### Matching a set band gap within a group of crystals that contain hydrogen

Calculations with PBE0 in VASP 6.6.1 search 12 crystals that contain hydrogen for a band gap of 3.10 eV, within 0.10 eV. One candidate is calculated at a time. Before the calculations, all structures were relaxed with PBE. For all candidates, the mean atomic mass is known in advance. The values are as follows.

| candidate | mean atomic mass (u) |
|---|---|
| MgH2 (rutile) | 8.77 |
| Na3PH6O7 (R3) | 12.82 |
| Na3NbH6O7 (R3) | 16.47 |
| YHF2 (P4/mmm) | 31.98 |
| SbHF2 (P4/mmm) | 40.19 |
| LiCuHBr (R3m) | 37.85 |
| Na3AsH6O7 (R3) | 15.41 |
| NaHO (Cmcm) | 13.33 |
| GaHF2 (P4/mmm) | 27.18 |
| InHF2 (P4/mmm) | 38.46 |
| Na3TaH6O7 (R3) | 21.64 |
| ScHF2 (P4/mmm) | 20.99 |

The search was guided by earlier results for crystals that contain hydrogen. In these, the band gap is mostly smaller where the mean atomic mass is higher.

The first candidate is ScHF2. Its band gap is 5.53 eV. The result is too high. The next crystal, YHF2, has a higher mean atomic mass of 31.98 u. It yields 6.32 eV. The value for YHF2 moved away from the target, against expectation. The mean atomic mass is therefore not the whole story. The search goes on. Since the value is too high, SbHF2 is tried next, having a higher mean atomic mass of 40.19 u. It yields 0.00 eV. A straight line through the two latest results points to a mean atomic mass near 36.16 u. LiCuHBr has a mean atomic mass of 37.85 u, the closest among those left. The result is 4.47 eV. A linear estimate from the last two results gives a mean atomic mass of about 38.57 u. The closest remaining crystal is InHF2, at 38.46 u. Its result is 3.11 eV. This crystal is therefore the one sought.